I wanted to find out which of 15 carbon-doped crystals had a maximum gap near the Fermi level of 0.6 eV, within 0.1 eV. The candidates were calculated one at a time with PBEsol in GPAW. From earlier calculations, the distance to the site's neighbours of every candidate was already known. These values are listed below.

| candidate | crystal structure | defect | mean distance to neighbours (Å) |
|---|---|---|---|
| ScInN2 | P4/mmm | C-doped, cell of 32 atoms | 2.28 |
| Ga3AlAs4 | P3m1 | C-doped, cell of 32 atoms | 2.07 |
| Si2GeN4 | R3m | C-doped, cell of 28 atoms | 1.93 |
| Si | C2/m | C-doped, cell of 32 atoms | 1.98 |
| Si3Ge3N8 | Cc | C-doped, cell of 28 atoms | 1.86 |
| Ge2TeS | Cm | C-doped, cell of 36 atoms | 2.70 |
| Si3N4 | P6_3/m | C-doped, cell of 28 atoms | 1.82 |
| CaCd2P2 | P-3m1 | C-doped, cell of 30 atoms | 2.56 |
| Ge2PBr | – | C-doped, sheet, cell of 32 atoms | 2.05 |
| B12AsP | R3m | C-doped, cell of 56 atoms | 1.77 |
| Al3NO3 | R-3m | C-doped, cell of 28 atoms | 1.97 |
| Si5Ge3 | R3m | C-doped, cell of 48 atoms | 2.07 |
| AlN | rock salt | C-doped, cell of 32 atoms | 2.03 |
| SiGe | Cm | C-doped, cell of 32 atoms | 2.01 |
| VF2 | P4_2/mnm | C-doped, +0.5% biaxial strain in the (001) plane, cell of 24 atoms | 1.88 |

Earlier results showed a trend for carbon-doped crystals: those with a larger distance to the site's neighbours mostly had a smaller maximum gap near the Fermi level. This guided which candidate was tried. The first candidate was C-doped Si3Ge3N8, with a calculated maximum gap near the Fermi level of 2.1 eV. To bring the value down, a candidate with a larger distance to the site's neighbours was needed. The choice was C-doped Ga3AlAs4, at 2.07 Å, and its result was 0.4 eV. From a straight line through the last two results, the target corresponded to a distance to the site's neighbours of about 2.05 Å. Among the candidates left, C-doped Ge2PBr was nearest at 2.05 Å. Its result was 0.6 eV. Since this was close enough to 0.6 eV, this crystal was the one looked for and the search ended after three runs.